**The share of Si replaced by Sn at which SiO2 (rutile) reaches a chosen density**

The task is to find the share of Si replaced by Sn at which the density of SiO2 (rutile) reaches 5.7 g/cm³, within 0.1 g/cm³. We answer it with PBEsol calculations in CP2K. Calculations are available only at 0, 25, 50, 75 and 100 %, so the answer has to be chosen from among these settings.

The search opens with a run at 75 %, which gives 6.2 g/cm³. The value is above the target, but one run alone does not show the direction, so we try 100 % next and obtain 6.5 g/cm³. Drawing a straight line through the last two results, we expect the target near 33 %. We therefore run at 25 %, the closest available setting, and obtain 5.0 g/cm³. The linear estimate from the last two runs is about 60 %, so the next run is at the nearest available setting, 50 %. It gives 5.7 g/cm³. With this result inside the tolerance, the search is finished.